At what biaxial strain in the (100) plane does the strain normal to the plane of MgCoO2 (Pmmm) come to 0.684 %, within a tolerance of 0.200 %? This is settled by calculations at the LDA level in GPAW. Calculations are, however, available only at -2, -1, +1 and +2 %, so the answer must be drawn from these settings alone.

Starting at +1 %, one obtains −0.744 %. It is known that a crystal that is stretched in a plane usually gets thinner across it. As the result obtained so far is too low, the search moves accordingly to −2 %, where the value is 1.667 %. Taking the last two results to lie on a straight line gives an estimate of about −0.8 %, and the run is made at the nearest available setting, −1 %. It gives 0.802 %. With 0.802 % at −1 %, the target of 0.684 % is met, after three runs.